Among 12 crystals of space group P3m1, we calculate the band gap of one candidate at a time with PBE0 in VASP, looking for one within 0.2 eV of 5.0 eV. Before these calculations, the structures had been relaxed with PBEsol. The mean atomic mass of every candidate is already known:

```
candidate    mean atomic mass (u)
CsRbSnF6                     50.1
La2YScO6                     50.8
Al5InP6                      36.3
InBN2                        38.4
Al2In4Sb3P3                  81.0
YScAlN3                      33.8
ZnHgO2                       74.5
ScAl3N4                      22.7
Al6As5P                      47.3
HgCdSe2                     117.7
Mg3ZnO4                      25.3
MgCd2TeS2                    73.5
```

Past results for crystals of space group P3m1 point the way, since a higher mean atomic mass in these crystals has mostly come with a smaller band gap.

Our first calculation, for InBN2, gives 2.6 eV. The result is below the target, so we turn to a crystal with a lower mean atomic mass, namely ScAl3N4 (22.7 u), which gives 5.1 eV. With this result, the search is over: this is the crystal we wanted, found after two runs.